Finding the biaxial strain in the (100) plane that gives InTlTe2 (I4/mcm) a chosen volume per atom

Calculations with PET-OMat-S in UPET are used to find the biaxial strain in the (100) plane at which the volume per atom of InTlTe2 (I4/mcm) comes to 34.2 Å³, within 0.1 Å³. Only the settings -3, -2, -1 and 0 % are available for runs.

At 0 %, the first run yields 34.9 Å³. Here the value is too high, and stretching a crystal usually gives it more volume. This points to −2 % as the next setting, which yields 34.1 Å³. This is close enough to the target to fall within the tolerance, and the search finishes with two runs. By interpolation between the runs, the setting for exactly 34.2 Å³ is about −1.75 %.